The question was which of 10 crystals of four elements had a transverse speed of sound of 3.08 km/s, within 0.06 km/s. We calculated the transverse speed of sound one candidate at a time, with MACE-MPA-0 in MACE.

What we knew going in was the mean atomic mass of each candidate, shown below.

```
candidate    structure  mean atomic mass (u)
Zr3HfCr2N6       P-3m1                    53
Ta2NbCo12Mo       Imm2                    79
Cs2Cd2I5Br      I4/mmm                   121
NaLaNb2O6       P4/mmm                    44
RbK3SeS4           R3m                    46
AlGa4Sb3As2       Imm2                    82
NiPdSiGe        Pmc2_1                    66
Sr2TaRuO6       P4/mmm                    55
CaPt3PbO8          R3m                    74
Mg2Zn3Se4S         R3m                    59
```

The choice was guided by earlier results for crystals of four elements, where those with a higher mean atomic mass mostly had a lower transverse speed of sound.

Our first calculation was for Cs2Cd2I5Br and gave a transverse speed of sound of 1.35 km/s. With the result below the target, we chose NiPdSiGe, which had a lower mean atomic mass at 66 u, and got 2.73 km/s. We drew a straight line through the last two points, which hit the target at a mean atomic mass of about 52 u. The closest remaining candidate was Zr3HfCr2N6 (53 u), and it came out at 3.72 km/s. Joining the last two results with a straight line, we put the target at a mean atomic mass of roughly 61 u. We took Mg2Zn3Se4S, the closest one left at 59 u, and got 2.32 km/s. The linear estimate from the last two results gave a mean atomic mass of about 56 u for the target. Nearest among the rest was Sr2TaRuO6, at 55 u, with a result of 3.09 km/s. So this crystal was the one, and the search ended.